# Crystals that contain tungsten screened by density

Among 9 crystals that contain tungsten, a crystal with a density of 9.5 g/cm³, within 0.3 g/cm³, was sought. Candidates were calculated one after another with PBE in CP2K.

Each candidate was listed with its mean atomic mass, which was known beforehand.

| candidate | mean atomic mass (u) |
|---|---|
| TaW2Mo (P2/m) | 161.1 |
| CsScWMoO8 (P3m1) | 48.8 |
| Cr2WB3 (C2/m) | 53.4 |
| ZrAg2WO6 (R-3) | 58.7 |
| TiW3 (P2/m) | 149.8 |
| NbW2Mo (P2/m) | 139.1 |
| CuW2 (fluorite) | 143.7 |
| ZrHf2WO8 (P-4m2) | 63.3 |
| AlCuW2O8 (P2) | 48.9 |

In earlier results for crystals that contain tungsten, those with a higher mean atomic mass had mostly shown a higher density. The candidates were selected on this basis. The first candidate, NbW2Mo, gave a density of 14.0 g/cm³. This was too high, so a crystal with a lower mean atomic mass came next: ZrHf2WO8, with 63.3 u. It gave 9.6 g/cm³. With this result, the crystal that had been sought was found after two runs.